An electron affinity of 0.71 eV, within 0.10 eV, is the target of this search among 12 films that contain oxygen. For each candidate, the electron affinity is obtained from a separate PBE0@PBE calculation in GPAW 26.7.0. Prior to these calculations, all structures were relaxed with r2SCAN. For each candidate, the band gap obtained in earlier calculations is shown below.

```
candidate      crystal structure    film  band gap (eV)
HfO2(001)                   Pbca   5.1 Å          5.707
Cs2O(11-20)                 R-3m  10.3 Å          2.752
CsClO4(001)                F-43m   4.0 Å          7.841
AgReO4(001)               I4_1/a  11.6 Å          4.491
SnSiO4(010)                 Cmmm  12.9 Å          4.156
NaNO2(010)                  Imm2  10.8 Å          4.716
HfSnO4(001)               P2_1/c   8.0 Å          4.864
RbBrO3(11-20)                R3m  12.3 Å          6.442
Ge2N2O(110)               Cmc2_1   9.8 Å          4.226
LaLuO3(001)               P2_1/m  13.3 Å          4.920
YNbO4(001)                  P2/c   5.3 Å          6.792
Li2SiO3(110)              Cmc2_1   4.7 Å          6.178
```

The choice of candidates is guided by earlier results for films that contain oxygen, in which a larger band gap mostly goes with a smaller electron affinity.

1. A first calculation is made for Li2SiO3(110), yielding 1.13 eV.
2. This result is above the target, so a crystal with a larger band gap is taken next: RbBrO3(11-20), whose band gap is 6.442 eV. It gives 1.60 eV.
3. Contrary to expectation, RbBrO3(11-20) gives a value further from the target. This indicates that the band gap is not all that counts, and further candidates are considered. A larger band gap is sought in the next candidate because the last result lies above the target. This leads to YNbO4(001), with 6.792 eV, which gives 2.04 eV.
4. The result for YNbO4(001) moved away from the target, contrary to the rule of thumb, which shows that the band gap is not the only factor. The search is continued. A larger band gap is sought in the next candidate because the last result lies above the target. This leads to CsClO4(001), with 7.841 eV, which gives 0.73 eV.

This is within the tolerance around the target of 0.71 eV, so this crystal is the one sought. The search is ended after four runs.